### Screening sulfur-doped crystals by substitution energy

Which of 17 sulfur-doped crystals reaches a substitution energy of −0.45 eV, within 0.10 eV? We answer this with SevenNet-l3i5 in SevenNet 0.13.0, calculating one candidate at a time.

The following table lists the distance to the site's neighbours for each candidate, taken from earlier calculations.

| candidate | crystal structure | defect | mean distance to neighbours (Å) |
|---|---|---|---|
| Ti3NbAl2C2 | P3m1 | S-doped, cell of 32 atoms | 2.3223 |
| LiFeP | P4/nmm | S-doped, cell of 24 atoms | 2.1859 |
| YSe | rock salt | S-doped, cell of 32 atoms | 2.7502 |
| ScAl2N3 | P-3m1 | S-doped, cell of 36 atoms | 2.3478 |
| Ca3SbN | Pm-3m | S-doped, cell of 35 atoms | 3.4439 |
| Si3Ge3N8 | P-6 | S-doped, cell of 28 atoms | 2.1630 |
| GaIn3N4 | P3m1 | S-doped, cell of 32 atoms | 2.4567 |
| AlP | zinc blende | S-doped, cell of 32 atoms | 2.4409 |
| CdSnO3 | R-3 | S-doped, cell of 40 atoms | 2.4487 |
| Hf2CN | R-3m | S-doped, cell of 28 atoms | 2.4575 |
| Si4GeSnN8 | Pm | S-doped, cell of 28 atoms | 2.2178 |
| AlAgTe2 | I-42d | S-doped, cell of 32 atoms | 2.4989 |
| Al2AsP | R3m | S-doped, cell of 28 atoms | 2.4537 |
| InAlN2 | R3m | S-doped, cell of 28 atoms | 2.3619 |
| Al2SbAs | P-4m2 | S-doped, cell of 32 atoms | 2.4903 |
| Ta6CN2 | P-31m | S-doped, cell of 27 atoms | 2.3603 |
| ZrN | rock salt | S-doped, cell of 32 atoms | 2.4554 |

This trend holds for sulfur-doped crystals in earlier results: as the distance to the site's neighbours gets larger, the substitution energy mostly gets lower. It guides which candidate comes next. First, we calculate S-doped Ta6CN2 and obtain 1.72 eV. The result exceeds the target. We pick S-doped YSe, with a larger distance to the site's neighbours of 2.7502 Å, and obtain −0.46 eV. This is the crystal the search looks for, so the search stops.